## On the biaxial strain in the (001) plane required for a given volume per atom of Ga5InN6 (Cm)

The question considered here is which biaxial strain in the (001) plane gives Ga5InN6 (Cm) a volume per atom of 12.423 Å³, to within 0.030 Å³. It is answered with PBEsol calculations carried out in Quantum ESPRESSO. The set of settings at which calculations were possible is limited to 0, +1.5, +3 and +4.5 %.

The starting point is 0 %, for which the calculation returns 11.995 Å³. Given that the present result is too low, and given that stretching a crystal usually gives it more volume, the appropriate next setting is +3 %. It gives 12.423 Å³. This value meets the target of 12.423 Å³ within the tolerance, so no further runs are required.